We want to find the pressure at which Hf5MoC4 (P-3m1) attains a mean nearest-neighbour distance of 2.208 Å, to within 0.001 Å. This is done with a series of calculations using PET-OMat-S in UPET. Runs can be made at 0, 2, 4, 6 and 8 GPa, but not at values in between or beyond these.

At 2 GPa, the initial run gives a value of 2.219 Å. The result up to this point is too high. It is known that pressure usually brings the atoms closer together, so the setting has to be shifted accordingly, and with 4 GPa the calculation gives 2.213 Å.

A straight line through the last two runs reaches the target at about 5.7 GPa. The nearest available setting is 6 GPa, and there the result is 2.208 Å. That is within the tolerance around the target of 2.208 Å, which brings the search to an end.